The pressure is varied until the minimum direct gap of Se2C (P4_2/mnm), calculated with HISS in the unnamed plane-wave code, lies within 0.1 eV of 3.0 eV. Relaxation of the structures was done separately, with HSE06+D3. Calculations are available only at 0, 1, 2 and 3 GPa.

The first result, at 0 GPa, is 3.5 eV. At the first setting, which lies at one end of those available, the value is too high. It follows that the next candidate is 2 GPa. This run gives 2.8 eV. The last two runs, joined by a straight line, point to about 1.4 GPa. At 1 GPa, the nearest available setting, the value is 3.0 eV. The search therefore ends, since the result is within the tolerance.